For MgAl2S4 (spinel) we search for the biaxial strain in the (001) plane that gives a volume per atom of 19.36 Å³ within 0.01 Å³. Each run is a PBE calculation in CP2K. Calculations can be done at -0.5, 0, +0.5 and +1 %, and at no other setting.

The first run, at 0 %, gives 19.29 Å³. The current result is too low. It helps to recall that stretching a crystal usually gives it more volume. Following that, we moved to +0.5 %, with a result of 19.36 Å³. That meets the target of 19.36 Å³ within the tolerance, so no further runs are needed.